**Screening crystals that contain nitrogen for a chosen band gap**

With PBE0@PBE in GPAW, the band gap of 10 crystals that contain nitrogen is calculated in turn to find one within 0.09 eV of 5.29 eV. The crystal structures come from an earlier relaxation with PBEsol.

For all candidates the mean atomic mass is known beforehand:

| candidate | mean atomic mass (u) |
|---|---|
| AlB5N6 (P3m1) | 14 |
| Y3Al2GaIn2N8 (Cm) | 46 |
| AlGa2BN4 (P-42m) | 29 |
| MgGa2GeN4 (I-4) | 37 |
| Al3Ga2InN6 (P3m1) | 35 |
| YGa3N4 (P3m1) | 44 |
| Al2GaBN4 (I-4) | 24 |
| HfSi2GeSn2N8 (Pm) | 47 |
| Si2GeN4 (Cc) | 26 |
| AlBAsN (R3m) | 32 |

The choice is guided by earlier results for crystals that contain nitrogen: where the mean atomic mass is higher, values of band gap are mostly lower.

First comes Al2GaBN4, which gives 4.98 eV. Too low. Moving to a lower mean atomic mass, the next candidate is AlB5N6 (14 u), which yields 5.30 eV. This is the crystal that was looked for, and the search ends.